Search over biaxial strain in the (100) plane for a chosen band gap of Mg2PN3 (Cmc2_1)

The target is a band gap of 3.359 eV for Mg2PN3 (Cmc2_1), with a tolerance of 0.020 eV. The setting varied is the biaxial strain in the (100) plane. Each run uses PBEsol in VASP. Calculations are available only at -2.4, -1.2, 0, +1.2 and +2.4 %.

A first calculation at 0 % yields 3.618 eV.

The target is lower than this. To learn which way to go, a second run is made at −2.4 %. It yields 3.789 eV.

A straight line through the last two runs reaches the target at about +3.6 %. The nearest available setting is +2.4 %. It gives 3.359 eV.

The target of 3.359 eV is reached within the tolerance. The search ends after three runs.